The pressure is sought at which Al2Cu (I4/mcm) has a lattice parameter c of 4.8616 Å, within 0.0060 Å, using calculations with MACE-MPA-0 in MACE. Calculations are available only at 0, 2.5, 5 and 7.5 GPa.

Starting at 0 GPa, the result is 4.9080 Å. It is known that pressure usually shortens the lattice parameters. As the current value is too high, the next run uses 5 GPa and gives 4.8269 Å. Drawn through the last two runs, a straight line meets the target at about 2.9 GPa. The next run is at 2.5 GPa, the nearest setting, and gives 4.8657 Å. With this value inside the tolerance, no further runs are needed.

Each run described above appears in the table below, in the order carried out.

\begin{tabular}{lr}
\hline
pressure (GPa) & c (Å) \\
\hline
0 & 4.9080 \\
5 & 4.8269 \\
2.5 & 4.8657 \\
\hline
\end{tabular}